Target: an effective hole mass of 2.02 mₑ, within 0.07 mₑ, among 10 crystals of space group P3m1. Each candidate is calculated separately with PBE in GPAW 26.7.0.

Table: band gap of the candidates, from earlier calculations.

| candidate | band gap (eV) |
|---|---|
| ZnPbS2 | 0.909 |
| Al2InP3 | 1.347 |
| AlGa2As2P | 0.821 |
| Mg6TeS5 | 1.312 |
| Be2CdHgTe4 | 0.812 |
| ZrTiGeO6 | 1.567 |
| MgZn2CdS4 | 1.591 |
| LaScO3 | 3.494 |
| HfSi2C3 | 0.936 |
| Al4Sb2AsP | 0.345 |

Trend for crystals of space group P3m1 from earlier results: larger band gap, mostly larger effective hole mass. The search follows this trend.

Run 1: HfSi2C3, effective hole mass 2.22 mₑ. This is too high, so a crystal with a smaller band gap is next: Be2CdHgTe4, with a band gap of 0.812 eV. It gives 0.24 mₑ. Since the result falls short of the target, the search turns to ZnPbS2, whose band gap is larger, at 0.909 eV. Its result is 0.62 mₑ. The closest result was that of HfSi2C3, 2.22 mₑ. By the computed values and the search rule, the wanted band gap lies between 0.909 eV and 0.936 eV. The list of untried candidates contains none in this range, and the search ends here without a match.